Control of lattice parameter c in Mg4AsCl5 (P-62m) by share of Cl replaced by Br

For Mg4AsCl5 (P-62m), the share of Cl replaced by Br is sought at which the lattice parameter c equals 5.2339 Å to within 0.0200 Å. Each run uses r2SCAN in VASP. The available settings are limited to 0, 20, 60, 80 and 100 %.

The search begins at 100 %, with a result of 5.4513 Å. Settings on only one side remain after the first run, at an extreme setting, returned a value that is too high. Running 60 % next gives 5.4305 Å.

This step was in the right direction but too short. Continuing to 20 % gives 5.2406 Å. The result lies within the tolerance, so the search stops here.